**Finding the biaxial strain in the (0001) plane that gives GaGe2BiTe5 (P3m1) a wanted volume per atom**

Here we search for the biaxial strain in the (0001) plane that gives GaGe2BiTe5 (P3m1) a volume per atom of 29.037 Å³, within 0.080 Å³, using rev-vdW-DF2 in VASP. Keep in mind that runs can be done at -4.5, -3, -1.5 and 0 % and nowhere in between.

A first run at -4.5 % gives 27.410 Å³. Because stretching a crystal usually gives it more volume, a value that is too low points to -3 %. That run gives 28.113 Å³. From the last two runs, a linear estimate puts the target at about -1.0 %. At -1.5 %, the nearest available setting, the result is 28.601 Å³. Draw a straight line through the last two results: it hits the target near -0.2 %. The nearest setting we can use is 0 %, and it gives 29.061 Å³. This meets the target within the tolerance, and the search ends.